Which strain along [111] under uniaxial stress brings Ga4Sb3P (P-43m) to the set density

For Ga4Sb3P (P-43m), the strain along [111] under uniaxial stress is varied until the density is 5.49 g/cm³ within 0.01 g/cm³. Each run is a PBEsol calculation in the unnamed code. Possible settings: -4.5, -3, -1.5 and 0 % only.

Starting at 0 %: 5.34 g/cm³. Next run: -3 %, chosen because the value is too low and stretching a crystal usually lowers its density. It gives 5.44 g/cm³. By a straight line through the last two points, the target lies at about -4.5 %. The run at -4.5 %, the closest setting available, gives 5.48 g/cm³. Target reached within the tolerance after three runs, so no further runs are needed.